## Which of the crystals of space group P-6 has the wanted maximum zone-centre phonon frequency without LO shift

Our target is a maximum zone-centre phonon frequency without LO shift of 548.4 cm⁻¹, with a tolerance of 10.0 cm⁻¹, somewhere among 13 crystals of space group P-6. We calculate the candidates one by one with PET-OMat-S in UPET 0.3.1. The following table gives the volume per atom for each candidate, as obtained in earlier calculations.

| candidate | volume per atom (Å³) |
|---|---|
| Si3Ge3P8 | 23.0 |
| Ta2NbC3 | 12.3 |
| Ta2NbP3 | 18.0 |
| TiWO2 | 11.7 |
| Ti3Co3Si2Ge | 13.2 |
| Ca2Hg2SeC | 22.4 |
| Ta2WN3 | 11.3 |
| Si3Pb3P8 | 26.9 |
| ZrRuWN3 | 11.6 |
| Ru3Mo3SiGe2 | 14.7 |
| Zr3Co3SiGe2 | 15.3 |
| Ta2NbN3 | 11.6 |
| Ru4GePb | 16.3 |

For crystals of space group P-6, earlier results suggest that the maximum zone-centre phonon frequency without LO shift is mostly lower when the volume per atom is larger. The choice of candidates follows this trend.

First up is ZrRuWN3, with a result of 653.9 cm⁻¹. Since the value is too high, we pick Zr3Co3SiGe2, whose volume per atom is larger at 15.3 Å³. The calculation gives 395.6 cm⁻¹. A linear estimate based on the last two results points to a volume per atom of about 13.1 Å³. The nearest candidate still available is Ti3Co3Si2Ge, with 13.2 Å³. It gives 408.2 cm⁻¹. That is too low, so the next candidate has a smaller volume per atom: TiWO2, with 11.7 Å³. It gives 549.1 cm⁻¹. This crystal therefore meets the target of 548.4 cm⁻¹, and the search is complete after four runs.